### Setting pressure to reach a given band gap in Tl3SbCl6 (Fm-3m)

Search over pressure for Tl3SbCl6 (Fm-3m). Goal: band gap = 1.22 eV within 0.09 eV. Runs: PBE, Quantum ESPRESSO 7.5. Runs are available only at 0, 1.5, 3 and 6 GPa.

First run at 0 GPa gives 1.42 eV. Result of the first run is above the target. That run already sat at the limit of the range, so the search can only move one way. 1.5 GPa gives 0.98 eV. Neither 0 GPa nor 1.5 GPa gives a value within tolerance, although the target of 1.22 eV lies between the two results and no setting exists between them. 0 GPa is nearer, at 1.42 eV. Interpolated setting for the target: about 0.7 GPa.